Selection among crystals of space group Cm by minimum optical phonon frequency

Problem: from 16 crystals of space group Cm, find a crystal with a minimum optical phonon frequency of 136 cm⁻¹ (tolerance 4 cm⁻¹). The minimum optical phonon frequency is computed with PBEsol in the unnamed plane-wave code for one candidate at a time. Values of bulk modulus, known from earlier calculations, are as follows for each candidate.

```
candidate,bulk modulus (GPa)
Sc2Ge2Te4Se,44
InCdAgSe3,53
ZnCd3HgSe5,54
In4SbAs2P,54
Cu2HgSnTeSeS2,64
Al2BSb2As,72
Sc3AlInN5,207
CaCu2SiSeS3,67
Ga3BSb3N,56
Y2ScAlN4,172
CdCu2SiTe3Se,59
NbIn2SbO8,153
Mg2Zn3CdO6,127
ZnAg2SnSe3S,58
MgZn2Te2Se,47
ScInO3,144
```

For crystals of space group Cm, earlier results indicate that a higher bulk modulus mostly goes with a higher minimum optical phonon frequency. The search uses this relation.

First, CaCu2SiSeS3 is calculated, with a minimum optical phonon frequency of 51 cm⁻¹. This is too low, so a crystal with a higher bulk modulus is taken next: Sc3AlInN5, with 207 GPa. It gives 135 cm⁻¹. With a result this close to 136 cm⁻¹, this crystal is the one looked for, and the search is complete.